## Picking from crystals that contain aluminium by minimum direct gap

12 crystals that contain aluminium. Looking for a minimum direct gap of 4.2 eV (within 0.1 eV). One calculation per candidate, PBE+D3 in SIESTA 5.4.2. Before these runs, all structures were relaxed with PBE.

Table of candidates with their known mean atomic mass:

```
candidate   structure  mean atomic mass (u)
Al2Ga3InN6      P-4m2                  38.5
Al3InO6            R3                  29.2
AlGa2InO6          R3                  37.7
AlInCdO4          R3m                  45.5
Al2O3            R-3c                  20.4
AlGaO3           C2/m                  28.9
Al3GaIn2N6         Cm                  38.7
Al5As4P           R3m                  46.6
AlInAs2           R3m                  72.9
Al2AsP             Cm                  40.0
AlCuNCl          P3m1                  35.0
Al10SbAsP8         Pm                  35.7
```

For crystals that contain aluminium, a higher mean atomic mass mostly goes with a smaller minimum direct gap. That is from earlier results. We use it to pick the next candidate. Began with AlGa2InO6, which gives 2.5 eV. This is below the target, so a crystal with a lower mean atomic mass is next: AlGaO3, with 28.9 u. It gives 3.0 eV. Under target, so lower mean atomic mass next. Candidate Al2O3, mean atomic mass 20.4 u. Result: 5.7 eV. Result: none. Wanted a crystal with a mean atomic mass between 20.4 u and 28.9 u. This follows from the results so far and the rule that guided the search. No remaining candidate has a value there. AlGaO3 was nearest, at 3.0 eV.